Mean nearest-neighbour distance of CdSe (wurtzite) as a function of pressure

The aim is to find the pressure at which the mean nearest-neighbour distance of CdSe (wurtzite) reaches 2.618 Å, within 0.005 Å. This is determined by calculations with r2SCAN in GPAW 26.7.0. Runs can be carried out at 0, 2, 4, 6 and 8 GPa only.

Starting at 0 GPa, the value obtained is 2.652 Å. The present value is too high. As pressure usually brings the atoms closer together, the appropriate next setting is 2 GPa. The calculation at this setting gives 2.621 Å. The result matches the target within the tolerance, and the workflow stops after two runs.